The biaxial strain in the (10-10) plane required for a set mean nearest-neighbour distance in ZnCd3SeS3 (R3m)

Which biaxial strain in the (10-10) plane gives ZnCd3SeS3 (R3m) a mean nearest-neighbour distance of 2.470 Å, to within 0.001 Å? Calculations with Stillinger-Weber in LAMMPS are used to find out. Consider only 0, +0.8, +1.6 and +2.4 %, since runs at any other setting are not possible here.

A first calculation at 0 % gives 2.457 Å. The current result is too low. It is known that stretching a crystal usually moves its atoms apart. The search therefore moves to +0.8 %, which gives 2.464 Å. A linear estimate based on the last two runs gives about +1.49 %. At +1.6 %, the nearest available setting, the result is 2.469 Å. The result is within the tolerance of the target value, so no further run is needed. The search took three runs.